Among 10 crystals of space group R-3m, the aim is to find one with a longitudinal speed of sound of 5.798 km/s, within 0.100 km/s, by calculating the longitudinal speed of sound with MACE-MPA-0 in MACE 0.3.16 for one candidate after another.

Values of the volume per atom for all candidates are available from earlier calculations and appear below.

```
candidate   volume per atom (Å³)
Hf2V2WC5                  10.595
YInN2                     13.883
In2CN                     13.541
Sc2AsSe                   20.653
ZnNiSe2                   17.567
YSc2In2N5                 12.725
Mn2CdFe4Pb                14.454
Y4CdAgHg2                 25.578
Fe2Co4SiSb                12.128
Ti2Co3Ag                  13.991
```

Among crystals of space group R-3m, a larger volume per atom has mostly gone with a lower longitudinal speed of sound in earlier results, and this guides the search.

First comes In2CN, with a longitudinal speed of sound of 4.700 km/s. Since the result is too low, the next candidate has a smaller volume per atom. This is Fe2Co4SiSb, at 12.128 Å³, and it gives 5.810 km/s. After two runs, Fe2Co4SiSb gives 5.810 km/s and meets the target.